### Finding the share of Cu replaced by Ag that gives AlNiCu3 (Cm) its wanted density of states near the Fermi level

At which share of Cu replaced by Ag does the density of states near the Fermi level of AlNiCu3 (Cm) reach 0.632 states/eV per atom, within 0.002 states/eV per atom? Calculations with PBEsol in VASP answer this. Only the settings 0, 33.3, 50, 83.3 and 100 % are available for a run, and the search stays within them.

The search begins at 33.3 %, which gives 0.629 states/eV per atom. The result lies below the target, and one run leaves the direction open. We therefore calculate at 83.3 % and find 0.643 states/eV per atom. Drawing a straight line through the last two results, we expect the target at about 44 %. The closest setting we can use is 50 %, which yields 0.633 states/eV per atom. The result falls within the tolerance, which completes the search.